Among 14 crystals that contain iodine, we look for one that reaches a mean nearest-neighbour distance of 3.217 Å, within 0.040 Å, calculating each candidate with PBE+D3 in GPAW.

The following table shows the mean atomic mass, known in advance for every candidate.

| candidate | structure | mean atomic mass (u) |
|---|---|---|
| CdIBr | P3m1 | 106.40 |
| Na3I2Cl | P-3m1 | 59.70 |
| CsSnI3 | cubic perovskite | 126.46 |
| CsBaI3 | cubic perovskite | 130.19 |
| MgZnBiI | P3m1 | 106.39 |
| BiI3 | R-3 | 147.42 |
| MgZnAsI | P3m1 | 72.88 |
| MgI2 | R-3m | 92.70 |
| AuTe2I | Pmma | 144.77 |
| MgZnPI | P3m1 | 61.89 |
| CsSrI3 | cubic perovskite | 120.25 |
| CsGeI3 | cubic perovskite | 117.25 |
| SbI3 | R-3 | 125.62 |
| CsPbI3 | cubic perovskite | 144.16 |

To choose among the candidates, the search uses what earlier results show for crystals that contain iodine, namely that a higher mean atomic mass mostly comes with a larger mean nearest-neighbour distance. A first calculation for MgZnAsI yields 2.528 Å. A higher mean atomic mass should raise the value, so we try CsBaI3 (130.19 u) and find 3.606 Å. A linear estimate from the last two results points to a mean atomic mass near 109.51 u. The closest remaining candidate is CdIBr (106.40 u), which yields 2.889 Å. A straight line through the last two results puts the target at a mean atomic mass of about 117.28 u. Among the crystals left, CsGeI3 comes nearest with 117.25 u, and it gives 3.237 Å. CsGeI3 meets the target with 3.237 Å, after four runs.